# Finding the share of Pt replaced by Au that gives VPt3 (I4/mmm) the wanted maximum lasting d-shell moment

Goal: find the share of Pt replaced by Au at which the maximum lasting d-shell moment of VPt3 (I4/mmm) is 0.781 μB, give or take 0.020 μB. The calculations are done with PBEsol+DMFT in w2dynamics. The crystal structures had been relaxed with r2SCAN before these calculations. The DMFT results are for the paramagnetic state at 600 K. The available settings are 0, 3.7, 6.67 and 16.67 %, and no others can be run.

Our first run is at 6.67 %, with a result of 0.732 μB. That is too low, and from one run we cannot tell which way to go, so the second run is at 3.7 %. It gives 0.729 μB. Since that went the wrong way, the next run is at 16.67 %, on the opposite side. It gives 0.849 μB. No setting hits the target here. 6.67 % and 16.67 % sit next to each other and their results bracket 0.781 μB, yet both miss the tolerance. The nearest one is 6.67 %, at 0.732 μB, and interpolating linearly between them puts the target at roughly 10.9 %.